At which thickness of a film with (001) faces does the band gap of TiO2 (Pnma) reach 2.651 eV, within 0.005 eV? Calculations with PBE in CP2K 2026.2 answer this. The structures used here come from an earlier relaxation with PBEsol. The available settings are 4.5, 9, 13.5 and 18 Å, and no other values can be run.

Starting at 4.5 Å, we obtain 2.200 eV.

Next comes 13.5 Å, which gives 2.648 eV. It is chosen because the first run, made at the extreme setting, gave a value that was too low, so only settings on the opposite side are left to try. No more runs are needed, since this result is within the tolerance of the target.